# Finding the pressure that gives SiGeO4 (Cmmm) the change in volume per atom I want

The aim is to locate the pressure for which the change in volume per atom of SiGeO4 (Cmmm) comes to −0.802 % within 0.100 %, using PBE in VASP 6.6.1. The choice is restricted to 2, 4, 6 and 8 GPa, since those are the only settings at which runs can be made.

A first calculation at 8 GPa comes out at −3.139 %.

The first run used the setting at the very end of the range, and its result was too low, so the search continued with the settings on the only side left, beginning with 4 GPa. It gave −1.653 %.

A linear estimate from the last two results points to roughly 1.7 GPa. Running at 2 GPa, the nearest setting to that, gives −0.849 %.

This is close enough to the target of −0.802 %, and the search ends after three runs.